Here it is shown how one of 13 crystals of space group P2/m that contain bromine can be found with a formation energy within 0.050 eV/atom of -0.430 eV/atom. Each calculation is made with PBEsol in VASP and covers a single candidate. The table below gives the known mean atomic mass of all candidates.

| candidate | mean atomic mass (u) |
|---|---|
| MgCuHBr2 | 49.7 |
| GaCdSe2Br | 84.0 |
| GaHgSe2Br | 101.6 |
| NaMgHBr2 | 41.6 |
| CaBrCl | 51.8 |
| MgAgHBr2 | 58.6 |
| MnGaSe2Br | 72.5 |
| InAgPBr | 83.4 |
| SrCaBrN | 55.4 |
| LiMgHBr2 | 38.4 |
| SnPbPBr | 109.2 |
| BaSrBrN | 79.7 |
| Sn2Pb2P2BrCl | 103.6 |

From earlier results it is known that, for crystals of space group P2/m that contain bromine, the formation energy is mostly higher when the mean atomic mass is higher. This rule, which is limited to crystals of space group P2/m that contain bromine, is followed here.

To begin with, the formation energy of BaSrBrN is calculated. It is -1.372 eV/atom.

The value is too low. The next candidate is therefore SnPbPBr, whose mean atomic mass of 109.2 u is higher, and -0.363 eV/atom is found for it.

By a linear estimate through the last two points, a mean atomic mass of about 107.2 u would be needed. Of the candidates not yet calculated, Sn2Pb2P2BrCl comes nearest, at 103.6 u, and its result is -0.381 eV/atom.

Since the result is close enough to the target, -0.430 eV/atom, this crystal is taken as the answer.